# Matching a wanted formation energy within crystals of 5 elements

Target: a formation energy of -0.70 eV/atom within 0.09 eV/atom, among 12 crystals of 5 elements. Each candidate is calculated in turn with r2SCAN in VASP. Values of mean nearest-neighbour distance for the candidates, taken from earlier calculations:

```
candidate       structure  mean nearest-neighbour distance (Å)
In2CuAgTe2Se2          C2                               2.5580
HfGa4Si2GeO14          Cm                               1.7427
SrHf2Si6PbO18        P312                               1.7248
CsRbK2Nb4O12       I4/mmm                               2.1838
Al8In2Sb2As3P5         Cm                               2.4360
Zn2CdHgSe2S2         P3m1                               2.4193
CsKGeH6O6              R3                               1.2754
ZnAlInTe2S2            C2                               2.4178
CdCu4HgSi2O8           Pm                               1.8020
GaCuSiSnO6             R3                               1.8635
ZrSi4Sn3S2O14          Pm                               1.7336
YZn2InSi2N6            P1                               1.8537
```

Among crystals of 5 elements, those with a larger mean nearest-neighbour distance have mostly had a higher formation energy in earlier results, and the choice of candidates follows this.

1. Starting with CsKGeH6O6 gives -1.42 eV/atom.
2. The result is too low, so SrHf2Si6PbO18 follows, with a larger mean nearest-neighbour distance of 1.7248 Å. It yields -3.18 eV/atom.
3. SrHf2Si6PbO18 moved the result away from the target, so the mean nearest-neighbour distance is not the only factor. The search continues. Since the value is too low, the search moves to a larger mean nearest-neighbour distance: In2CuAgTe2Se2 (2.5580 Å), giving -0.44 eV/atom.
4. By a straight line through the last two results, the target lies at a mean nearest-neighbour distance of about 2.4789 Å. Al8In2Sb2As3P5 (2.4360 Å) is nearest and yields -0.51 eV/atom.
5. A straight line through the last two points calls for a mean nearest-neighbour distance of about 2.1049 Å. CsRbK2Nb4O12, whose mean nearest-neighbour distance is 2.1838 Å, comes nearest and gives -2.72 eV/atom.
6. A straight line through the last two results puts the target at a mean nearest-neighbour distance of about 2.4143 Å. Of those left, ZnAlInTe2S2 comes nearest (2.4178 Å) and gives -0.75 eV/atom.

With the result inside the tolerance of the target, this crystal is the one sought. The search took six runs.